A search was made for the strain along [001] under uniaxial stress at which the volume per atom of VPt (Pmma) equals 14.03 Å³ to within 0.02 Å³, using MEAM as implemented in LAMMPS 22 Jul 2025. Calculations are available only at 0, +1.5, +3 and +4.5 %, so the search is confined to these settings.

A first run at +3 % produces 14.25 Å³.

It is known that stretching a crystal usually gives it more volume. As the result so far was too high, the search continued with 0 %, yielding 14.04 Å³. That result falls within the tolerance, which brought the search to an end.